### Biaxial strain in the (001) plane required for a target band gap in CdTe (zinc blende)

For CdTe (zinc blende), the biaxial strain in the (001) plane is sought at which the band gap equals 0.97 eV to within 0.01 eV. The runs are done with SCAN in GPAW 26.7.0. Runs are available only at 0, +0.5, +1 and +1.5 %.

The search starts at 0 %, which gives 1.01 eV. The starting setting lay at the limit of the range, and its value exceeded the target. All remaining candidates lay on one side of it. +1 % was tried next and gave 0.94 eV. A linear estimate from the last two results puts the target near +0.57 %. The closest setting is +0.5 %, which gives 0.97 eV. The value is close enough to the target, so no further run is needed. The search took three runs.

The following table gives every run described above, in order of execution.

```json
[
  {"strain (%)": 0, "band gap (eV)": 1.01},
  {"strain (%)": 1, "band gap (eV)": 0.94},
  {"strain (%)": 0.5, "band gap (eV)": 0.97}
]
```